Which biaxial strain in the (111) plane brings the minimum direct gap of LiF (rock salt) to 13.86 eV within 0.03 eV? G0W0@LDA runs in ABINIT 10.8.3 decide it. Before these runs, each structure was relaxed with PBEsol. Runs are possible only at -2, -1, 0, +1 and +2 %.

Beginning at 0 %: 14.08 eV. Above target, direction unknown. Second run at −1 %: 14.21 eV.

A straight line through the last two results points to about +1.7 %. +2 % is the nearest setting and gives 13.65 eV. By a linear estimate the target lies at about +0.9 %. Next run at +1 %, the nearest setting: 13.86 eV. This is within tolerance, and the search ends after four runs.